## Search over strain along [100] under uniaxial stress for a given Fermi velocity in VPt (Pmma)

PBEsol calculations in GPAW are used to find at which strain along [100] under uniaxial stress the Fermi velocity of VPt (Pmma) equals 3.089 ×10⁵ m/s, within 0.005 ×10⁵ m/s. Calculations can be carried out only at the following settings: 0, +1.2, +2.4 and +3.6 %.

Starting at +1.2 %, the result is 3.131 ×10⁵ m/s. The result lies above the target, but one run cannot tell which way to move. At 0 %, the second run gives 3.147 ×10⁵ m/s.

A straight line through the last two runs reaches the target at about +4.3 %. The nearest available setting is +3.6 %, which gives 3.039 ×10⁵ m/s. Next, a linear estimate through the last two runs gives about +1.9 %, so the run is made at +2.4 %, the nearest available. It gives 3.092 ×10⁵ m/s. This meets the target of 3.089 ×10⁵ m/s within the tolerance, and no further runs are needed after four runs.